Target: a lattice parameter b of 4.0303 Å, within 0.0070 Å, for Sb4Se3S3 (P2_1/m). Setting varied: share of Se replaced by Te. Method: r2SCAN+D3(BJ) in VASP 6.6.1. No setting other than 0, 16.7, 66.7, 83.3 and 100 % can be run.

Starting at 0 %, the value is 3.9103 Å. Starting from an end of the range gave a value that was too low. All remaining settings lie on one side, and 16.7 % is next. The result is 3.9330 Å. The linear estimate from the last two runs is about 88 %. The closest setting available is 83.3 %, which gives 4.0257 Å. The value falls within the tolerance, and no further runs are needed.

The table gives every run from this text, in order of execution.

```
share replaced (%)   b (Å)
0                   3.9103
16.7                3.9330
83.3                4.0257
```